Sought: the strain along [010] under uniaxial stress at which Bi4BrNO4 (C2/m) has a density of 9.390 g/cm³, within 0.008 g/cm³. Calculations with PBEsol in VASP. Only the settings -4.5, -3, -1.5 and 0 % are available for runs.

Run 1 at -3 %: 9.334 g/cm³. It is known that stretching a crystal usually lowers its density. With the value too low, this favours -4.5 %, which gives 9.391 g/cm³. The search is complete after two runs, as this result lies within tolerance. Interpolation between runs puts exactly 9.390 g/cm³ at about -4.47 %.